**Selecting one of the crystals of the Cu3Au type that contain nickel by its minimum optical phonon frequency**

Among 14 crystals of the Cu3Au type that contain nickel, we look for one with a minimum optical phonon frequency of 155.5 cm⁻¹ ± 4.0 cm⁻¹. Candidates are calculated one by one with MACE-MPA-0 in MACE 0.3.16. The table lists the known mean atomic mass of every candidate.

| candidate | mean atomic mass (u) |
|---|---|
| NiPt3 | 160.98 |
| Ni3Ge | 62.18 |
| CoNi3 | 58.75 |
| NiAg3 | 95.58 |
| GaNi3 | 61.45 |
| Ta3Ni | 150.39 |
| FeNi3 | 57.98 |
| InNi3 | 72.72 |
| Ni3Au | 93.26 |
| MnNi3 | 57.75 |
| TiNi3 | 55.99 |
| Ni3Cu | 59.91 |
| Ni3Pd | 70.62 |
| NiW3 | 152.55 |

Earlier results for crystals of the Cu3Au type that contain nickel show that those with a higher mean atomic mass mostly have a lower minimum optical phonon frequency. This guides the choice. TiNi3 is calculated first and gives 189.8 cm⁻¹. The value is too high. Moving to a higher mean atomic mass, we take NiAg3, whose mean atomic mass is 95.58 u, and obtain 101.4 cm⁻¹. A straight line through the two latest results reaches the target at a mean atomic mass near 71.35 u. Ni3Pd has the closest mean atomic mass of the remaining crystals, 70.62 u, and yields 149.7 cm⁻¹. This is too low, so the next candidate has a lower mean atomic mass: Ni3Ge, at 62.18 u. It gives 152.1 cm⁻¹. This crystal is the one that was looked for, so the search ends after four runs.